**Matching a required minimum direct gap within a set of crystals that contain lithium**

This search looked for a crystal among 12 crystals that contain lithium whose minimum direct gap was 6.2 eV to within 0.1 eV. Each candidate was calculated separately with PBE in GPAW. Before these calculations, the structures had been relaxed with LDA. Values of mean atomic mass, available in advance for all candidates, are listed here.

```
candidate         mean atomic mass (u)
Li2NbBiO6 (R-3)                   41.2
Li2NbBiO6 (R3)                    41.2
LiZnSb (P6_3mc)                   64.7
Li6CdCl8 (Fm-3m)                  29.2
CaLi6Cl8 (Fm-3m)                  24.4
Li2BiCl5 (I4/m)                   50.0
Li2NbSbO6 (R3)                    32.5
Li2HfMoO6 (R-3)                   38.4
Li2PCl5 (I4/m)                    27.8
Li2ZrMoO6 (R-3)                   29.7
Li2MoSnO6 (R-3)                   32.5
Li2TeO3 (Cc)                      31.6
```

In earlier results for crystals that contain lithium, a smaller minimum direct gap was mostly found where the mean atomic mass was higher. This trend guided the search.

The first calculation, for Li2NbSbO6, gave 3.2 eV. To bring the value up toward the target, CaLi6Cl8 was taken next for its lower mean atomic mass of 24.4 u. The result was 6.2 eV. This crystal was accepted as the one sought, which ended the search.